**Finding the biaxial strain in the (100) plane that gives Al2Ni (C2/m) the wanted in-plane stress**

The aim is to locate the biaxial strain in the (100) plane for which Al2Ni (C2/m) has an in-plane stress of 3.916 GPa, accurate to 0.400 GPa, and VASP calculations at the r2SCAN level serve this purpose. In practice this question can only be addressed at -1.5, -0.75, +0.75 and +1.5 %, since these are the only settings at which runs are possible.

Starting at +0.75 %, one obtains 1.948 GPa. The result so far was too low, and since more stretching needs more tensile stress, the next run used +1.5 %, which gave 3.731 GPa. This value is within the tolerance of the target, so no further runs were needed, and the search was complete after two runs.